For Ti3SiC2 (P6_3/mmc), the pressure giving a lattice parameter a of 3.0211 Å within 0.0030 Å is located with PBEsol calculations in the unnamed code. Runs are restricted to 0, 1.5, 3 and 6 GPa, and no other settings can be used.

Starting at 0 GPa, the result is 3.0424 Å. It is known that pressure usually shortens the lattice parameters. With the current value too high, 1.5 GPa was therefore chosen next, and 3.0347 Å was obtained. From a straight line through the last two results, the target is expected at about 4.1 GPa. The run at 3 GPa, the nearest possible, gives 3.0274 Å. Not far enough yet. The next run is made further on, at 6 GPa, and gives 3.0133 Å. The target of 3.0211 Å is bracketed by the adjacent settings 3 GPa and 6 GPa, neither of which is close enough. The best available result is therefore 3.0274 Å, from 3 GPa. A straight line between the two results reaches 3.0211 Å at approximately 4.3 GPa.

All runs described above are listed below in the order in which they were made.

| pressure (GPa) | a (Å) |
|---|---|
| 0 | 3.0424 |
| 1.5 | 3.0347 |
| 3 | 3.0274 |
| 6 | 3.0133 |